# Screening crystals that contain sulfur by effective hole mass

Using rev-vdW-DF2 in CP2K, candidates among 11 crystals that contain sulfur are calculated one by one until one has an effective hole mass within 0.020 mₑ of 0.581 mₑ. All structures come from an earlier relaxation with PBE+D3(BJ), a different method. Known minimum direct gaps of the candidates, from earlier calculations, are listed below.

| candidate | minimum direct gap (eV) |
|---|---|
| PtSnS4 (P2/m) | 1.017 |
| Hf5Se4S6 (Cm) | 0.713 |
| In3Se2S (Cm) | 0.326 |
| Hf4Se7S (Cm) | 0.403 |
| WSeS (P6_3mc) | 1.727 |
| Pd3P2S8 (P-3m1) | 1.498 |
| ZrHfSnS6 (P3m1) | 1.503 |
| W2MoSeS5 (Cm) | 1.454 |
| WS2 (P6_3/mmc) | 1.854 |
| HfPtS4 (P2/m) | 0.923 |
| ZrHf2Se4S2 (Cm) | 0.624 |

To choose the next candidate, use the trend seen earlier for crystals that contain sulfur: those with a larger minimum direct gap mostly have a larger effective hole mass.

Candidate one, Pd3P2S8, has an effective hole mass of 1.199 mₑ. To bring the value down, In3Se2S is taken next, since its minimum direct gap is smaller (0.326 eV). The result is 0.117 mₑ. From the last two results, a linear estimate points to a minimum direct gap of about 0.829 eV. Of the remaining crystals, HfPtS4, at 0.923 eV, is nearest. It gives 0.570 mₑ. Here the crystal meets the target of 0.581 mₑ, and no further candidates need checking.